The search asks which of 8 films that contain lanthanum has an electron affinity of 1.510 eV, within 0.100 eV. The electron affinity is calculated with LDA in CP2K, one candidate at a time. The calculations start from crystal structures that had previously been relaxed with PBE.

Values of the band gap for all candidates, taken from earlier calculations, appear in the following table.

| candidate | crystal structure | film | band gap (eV) |
|---|---|---|---|
| La2O3(0001) | P-3m1 | 6.2 Å | 3.73 |
| KLaTi2O6(100) | I-42m | 8.3 Å | 2.15 |
| LaInCu2O4(010) | C2/m | 3.6 Å | 1.60 |
| La2SO6(001) | C2/c | 4.0 Å | 4.26 |
| LaAl2BiO6(100) | I-42m | 10.7 Å | 2.35 |
| LaBO3(010) | P2_1/m | 10.3 Å | 3.82 |
| La2MgTiO6(010) | P2_1/c | 8.5 Å | 2.95 |
| LaOF(110) | half-Heusler | 4.1 Å | 4.17 |

Since earlier results for films that contain lanthanum show that those with a larger band gap mostly have a smaller electron affinity, the band gap served as a guide in choosing the next candidate.

The first candidate is La2SO6(001), which gives 1.370 eV.

To bring the value up, the search turns to LaOF(110), which has a smaller band gap of 4.17 eV. Its result is 1.520 eV.

That result matches the target of 1.510 eV, so this crystal is the one that was sought.